At which strain along [001] under uniaxial stress does the volume per atom of Sb2Se3 (Pnma) reach 26.20 Å³, within 0.02 Å³? Calculations with PBE+D3(BJ) in VASP 6.6.1 answer this. We can run at -4.5, -3, -1.5 and 0 %. No other settings are possible.

The first run, at -4.5 %, gives 25.98 Å³. So far the result is too low. Since stretching a crystal usually gives it more volume, the next run uses -1.5 %. The result is 26.20 Å³. This result meets the target. The search stops after two runs.